Which of 14 crystals that contain chromium has a density of states near the Fermi level of 0.902 states/eV per atom, within 0.020 states/eV per atom? We calculate the density of states near the Fermi level one candidate at a time with PBEsol in SIESTA. Structural relaxation was done in a separate step with PBE, ahead of these calculations.

The candidates and their mean atomic mass, which is known in advance, are as follows.

| candidate | mean atomic mass (u) |
|---|---|
| TiCrPb2O6 (P4/mmm) | 61.0 |
| Cr2MoN3 (Immm) | 40.3 |
| VCrO4 (Cmmm) | 27.8 |
| HfCrC2 (R-3m) | 63.6 |
| Na2CrFeF6 (C2/m) | 26.8 |
| TaCr2CN2 (Amm2) | 54.2 |
| CrWB8 (C2/m) | 32.2 |
| CrMo2 (P-3m1) | 81.3 |
| Ca2CrO4 (I4/mmm) | 28.0 |
| Ba2CrNiO6 (P4/mmm) | 48.1 |
| CrCo2Si (Heusler) | 49.5 |
| Ti2Cr2MoN5 (R3m) | 36.6 |
| CrW2 (P-3m1) | 139.9 |
| CrMoSiGe (P2_1) | 62.2 |

For crystals that contain chromium, earlier results suggest a simple guide: a higher mean atomic mass usually comes with a higher density of states near the Fermi level.

The first candidate is TiCrPb2O6, with a density of states near the Fermi level of 0.312 states/eV per atom. We need to go up, so we try a higher mean atomic mass: CrW2 at 139.9 u, which gives 0.903 states/eV per atom. That lies close enough to 0.902 states/eV per atom, so this is the crystal the search was meant to find.